Here is a search problem. Which of these 10 crystals that contain silver has a longitudinal speed of sound of 4.132 km/s to within 0.090 km/s? We answer it with UPET 0.3.1 at the PET-OMAD-S level, one candidate after another.

Each candidate's mean atomic mass is known in advance and listed here.

```
candidate           mean atomic mass (u)
AlCd2AgSe4 (I-42m)                    84
Cu2AgAuPd2Sn2 (Pm)                   110
Al3Ag (P4/mmm)                        47
AgPtBi2 (P-3m1)                      180
AgBiTe2 (R-3m)                       143
LiLaAg2 (P4/mmm)                      90
Al3Ag (Cu3Au type)                    47
CaAgGe (P-62m)                        74
LiAgS2 (Pnnm)                         45
TlAgTe (Pnma)                        147
```

For crystals that contain silver, earlier results show the mean atomic mass and the longitudinal speed of sound mostly moving in opposite directions, so a higher mean atomic mass suggests a lower longitudinal speed of sound. That guides our choice. We start with AgPtBi2, which gives 2.972 km/s. This is too low, so a crystal with a lower mean atomic mass is chosen next: Cu2AgAuPd2Sn2, with a mean atomic mass of 110 u. It gives 3.687 km/s. Using a linear estimate through the last two points, we aim for a mean atomic mass of about 66 u. That leads us to CaAgGe, with 74 u, and the result is 4.114 km/s. The result is close enough, so the search can stop here with this crystal.